A wanted band gap among crystals of space group Cm

Here 8 crystals of space group Cm are searched for a band gap of 0.879 eV, within 0.030 eV. vdW-DF-cx runs in SIESTA take them one after another. Geometries were taken from r2SCAN+D3(BJ) relaxations done before these calculations. For all candidates, the mean atomic mass is available beforehand:

<table>
<tr><th>candidate</th><th>mean atomic mass (u)</th></tr>
<tr><td>In6Se5S</td><td>93.0</td></tr>
<tr><td>Mo4Se5S3</td><td>72.9</td></tr>
<tr><td>Re4Se5S3</td><td>103.0</td></tr>
<tr><td>WMoSeS3</td><td>75.8</td></tr>
<tr><td>Hf4Se3S5</td><td>92.6</td></tr>
<tr><td>Pt4Te3Se4S</td><td>125.9</td></tr>
<tr><td>Ta4Se5S3</td><td>101.2</td></tr>
<tr><td>BiSb5Te9</td><td>131.1</td></tr>
</table>

The choice rests on earlier results for crystals of space group Cm. There, the band gap is mostly smaller where the mean atomic mass is higher. To begin, In6Se5S was calculated. It gives 0.452 eV. To bring the value up, the next candidate has a lower mean atomic mass: Mo4Se5S3 (72.9 u). It returns 0.886 eV. That matches 0.879 eV within the tolerance, so this is the crystal.